At which biaxial strain in the (001) plane does the volume per atom of Nb2W2Mo (I4/mmm) reach 17.13 Å³, within 0.05 Å³? Calculations with PBE in CP2K 2026.2 answer this. Runs can only be done at 0, +1.5, +3 and +4.5 %. Nothing in between is available.

A first run at 0 % gives a value of 16.81 Å³. The value so far is too low. Since stretching a crystal usually gives it more volume, the next run moves to +3 %, which gives 17.47 Å³. Joining the last two results by a straight line gives about +1.5 % for the target. At +1.5 %, the nearest setting, the result is 17.14 Å³. This meets the tolerance, which ends the search after three runs.